Search over biaxial strain in the (0001) plane for a chosen density of AlCuTe2 (P3m1)

Question: at which biaxial strain in the (0001) plane does the density of AlCuTe2 (P3m1) reach 5.066 g/cm³, within 0.010 g/cm³? Answered with PBE calculations in SIESTA. Only the settings -3, -2, -1 and 0 % are open for runs.

At 0 % the calculation gives 5.021 g/cm³. The value so far is too low. Since stretching a crystal usually lowers its density, the next setting is -2 %, which gives 5.161 g/cm³. The last two points put the target near -0.6 % on a straight line. Run at -1 %, the nearest available, gives 5.091 g/cm³. The target of 5.066 g/cm³ falls between the results of two adjacent settings, -1 % and 0 %. Both miss the tolerance, so the search stops without a match. The best available is -1 % at 5.091 g/cm³. A linear estimate places the target at about -0.6 %.

All runs described above are listed below in the order in which they were made.

| strain (%) | density (g/cm³) |
|---|---|
| 0 | 5.021 |
| -2 | 5.161 |
| -1 | 5.091 |